This search aimed to find the strain along [0001] under uniaxial stress that brings the mean nearest-neighbour distance of MgScGaO4 (R3m) to 1.9985 Å, within 0.0009 Å. All runs used PET-OMat-S in UPET 0.3.1. Calculations could be set up at 0, +1.5, +3 and +4.5 % and at no other settings.

At 0 %, the first calculation gave 1.9925 Å. Because stretching a crystal usually moves its atoms apart and the last result was too low, the next setting followed directly: +3 %. Its run gave 2.0008 Å.

From a linear estimate through the last two runs, the target lay at about +2.2 %. We ran the nearest available setting, +1.5 %, and got 1.9964 Å. Neither +1.5 % nor +3 % gave a result within the tolerance, although 1.9985 Å lay between their results and no setting exists between them. The nearer one was +1.5 %, at 1.9964 Å. Interpolating linearly gave roughly +2.2 % for the target.

Below, the runs described so far are listed in the order they were carried out.

```
strain (%)  mean nearest-neighbour distance (Å)
0                                        1.9925
3                                        2.0008
1.5                                      1.9964
```